A target volume per atom of 12.53 Å³, with a tolerance of 0.03 Å³, is set for Na2CO3 (C2/m). The required biaxial strain in the (010) plane is located by calculations with PBE in SIESTA. Calculations can be carried out at 0, +1, +2 and +3 % and at no other settings.

At +1 %, a value of 12.15 Å³ is obtained in the first run. Because stretching a crystal usually gives it more volume, and the value so far is too low, the search was moved to +3 %. A value of 12.52 Å³ was found. This lies within the tolerance of the target, and the search is stopped here.